Selecting from crystals of space group P6_3/mmc a crystal with a wanted mean nearest-neighbour distance

Among 10 crystals of space group P6_3/mmc, we seek a mean nearest-neighbour distance of 2.48 Å, within 0.04 Å. Each trial is one vdW-DF-C09 calculation in SIESTA 5.4.2. For each candidate, the mean atomic mass is given:

```
candidate  mean atomic mass (u)
SrGa2P2                      58
LiScO2                       21
TaS2                         82
LiInO2                       38
InAu2                       170
BP                           21
NbTe2                       116
YAlO3                        33
InS                          73
Li3Bi                        57
```

For crystals of space group P6_3/mmc, earlier results show that those with a higher mean atomic mass mostly have a larger mean nearest-neighbour distance, so the choice follows mean atomic mass.

Calculating LiScO2 first yields a mean nearest-neighbour distance of 1.87 Å.

Too low, so the next pick has a higher mean atomic mass: TaS2, 82 u, giving 2.47 Å.

This is the crystal sought, found after two runs.